Among 12 crystals of four elements, one is to be found whose mean nearest-neighbour distance equals 2.4987 Å within a tolerance of 0.0300 Å. The candidates are calculated one after another, with PBE in Quantum ESPRESSO 7.5.

For all candidates, the mean atomic mass is known in advance. The values are as follows.

| candidate | mean atomic mass (u) |
|---|---|
| Sr2Li2Mg2O5 (P-3m1) | 28.88 |
| Cs2Au2I3Cl3 (Fmm2) | 114.68 |
| Co2NiRuSi4 (R-3m) | 48.75 |
| NaLaTi2Se6 (Amm2) | 73.15 |
| LaFeAsO (P4/nmm) | 71.42 |
| Pd16SbPI2 (I-4) | 105.46 |
| MnFeS2O8 (Amm2) | 25.24 |
| AlGa2Sb2N (I-4m2) | 70.66 |
| AlGa2P2N (P3m1) | 40.40 |
| BaSn2PbO6 (I-42m) | 67.79 |
| CdHBrO (P6_3mc) | 52.33 |
| YSc2InN4 (I-4m2) | 43.71 |

The selection is guided by earlier results for crystals of four elements, in which a higher mean atomic mass mostly accompanies a larger mean nearest-neighbour distance.

A first calculation is made for Cs2Au2I3Cl3, giving 2.7824 Å.

Since the result exceeds the target, the next candidate should have a lower mean atomic mass. Pd16SbPI2 is chosen (105.46 u), and 2.5094 Å is obtained.

The crystal sought has thus been found, after two runs.